**Finding a target density among crystals that contain chlorine**

Calculations with PET-MAD-S 1.6 in UPET, one candidate at a time, should find which of 13 crystals that contain chlorine has a density of 3.4 g/cm³ within 0.2 g/cm³. The table below lists the mean atomic mass of each candidate, which is already known:

```
candidate               mean atomic mass (u)
NaCl (CsCl type)                       29.22
Cs2BaSnBr2Cl4 (I4/mmm)                 82.35
KAgCl2 (P-3m1)                         54.47
RbK5Cl6 (C2/m)                         41.14
Li4NCl (R-3m)                          12.87
NaAg4Cl5 (C2/m)                        63.17
NaCl (NiAs type)                       29.22
Ag2BrCl (P4/nmm)                       82.77
LiScN2Cl2 (P2_1/c)                     25.14
AgAuCl2 (R-3m)                         93.94
Ag4Br3Cl (Pm-3m)                       88.33
Na2CuCl3 (P-3m1)                       35.98
Li4BN2Cl (P4/mmm)                      12.75
```

Earlier results for crystals that contain chlorine guide the search. In these crystals, the density is mostly higher when the mean atomic mass is higher.

Starting with Li4BN2Cl, we find a density of 1.2 g/cm³. A higher mean atomic mass should raise the value, so we try RbK5Cl6 (41.14 u) and find 2.1 g/cm³. From a straight line through the last two results, the target corresponds to a mean atomic mass of about 82.15 u. Of the crystals left, Cs2BaSnBr2Cl4 (82.35 u) fits best and returns 3.4 g/cm³. So the search ends here, with the crystal it looks for.